My aim in this section is to find the biaxial strain in the (001) plane at which TaVO5 (P2_1/m) attains a band gap of 1.67 eV, to within 0.01 eV. The calculations were done with PBE+D3(BJ), using GPAW 26.7.0. Calculations are available only at the following settings: 0, +1.2, +2.4 and +3.6 %.

At 0 %, the starting point, the result is 1.78 eV. I began at one end of the range of settings, and the result there was too high. All remaining candidates lie on the opposite side, so the second run uses +1.2 %. It gives 1.73 eV. The straight line through the previous two results meets the target near +2.6 %. I chose +2.4 % as the closest setting and obtained 1.69 eV. I continued in the same direction, to +3.6 %, since the previous step had not gone far enough. The result there is 1.67 eV. This lies within the tolerance of the target, so I end the search here, after four runs.